The task is to find, among 9 crystals of space group Cc, one whose formation energy is -1.923 eV/atom, within 0.060 eV/atom. I calculate candidates one by one with r2SCAN in the unnamed code.

I start from the known mean atomic mass of the candidates, listed here.

```
candidate       mean atomic mass (u)
Ca2MgS3                        33.44
Cu2GeS3                        49.32
GaCuSiO4                       32.19
TiGeP2O                        39.69
AlGa2Cd3Bi3Te3                126.12
Ca2MgSe3                       56.90
Sc4Ga2Ge3O15                   32.38
Ca2MgTe3                       81.21
BeCd2Se3                       78.46
```

Earlier results for crystals of space group Cc show that those with a higher mean atomic mass mostly have a higher formation energy, and I use that to guide the choice.

My first calculation is for BeCd2Se3 and gives -0.791 eV/atom.

That is too high, so I take a crystal with a lower mean atomic mass next: Ca2MgS3, whose mean atomic mass is 33.44 u. It gives -1.977 eV/atom.

This meets the target -1.923 eV/atom within the tolerance, and the search ends with this crystal.